**Looking through films with (0001) faces for the surface energy we are after**

Here is the question. Which of these 13 films with (0001) faces has a surface energy of 0.28 J/m², within 0.03 J/m²? We calculate the surface energy one candidate at a time, with PET-OMAD-S in UPET.

Here is the mean nearest-neighbour distance of each candidate. We know these from earlier calculations.

```
candidate,crystal structure,film,mean nearest-neighbour distance (Å)
Pb(0001),hcp,11.7 Å,3.3652
Ga2InAu2(0001),P6_3/mmc,13.2 Å,2.6166
InAuSn(0001),R-3m,15.3 Å,2.8429
Tl3Pb(0001),P6_3/mmc,8.4 Å,3.3418
Mg3P2(0001),P-3m1,13.0 Å,2.5589
Pt2Sn3(0001),P6_3/mmc,6.5 Å,2.6995
MgNiO3(0001),R-3,4.5 Å,1.8696
BaSn3(0001),P6_3/mmc,8.1 Å,3.1184
Nb3Te4(0001),P6_3/m,9.1 Å,2.7225
Mg(0001),R-3m,20.8 Å,3.1649
SrIn3(0001),P6_3/mmc,7.5 Å,3.2033
WPb2(0001),P6_222,5.1 Å,2.7843
NaMo3Se3(0001),P6_3/m,6.8 Å,2.6188
```

Among films with (0001) faces, earlier results link the two properties. A larger mean nearest-neighbour distance mostly comes with a lower surface energy. That guides the next choice.

The search begins with MgNiO3(0001). Its surface energy is 1.10 J/m². Too high. We move to BaSn3(0001), whose mean nearest-neighbour distance is larger at 3.1184 Å. That gives 0.40 J/m². A linear estimate from the last two points says the mean nearest-neighbour distance should be about 3.3325 Å. The closest remaining candidate is Tl3Pb(0001), with 3.3418 Å. Its result is 0.28 J/m². This is close enough to 0.28 J/m². So this crystal is the one we wanted.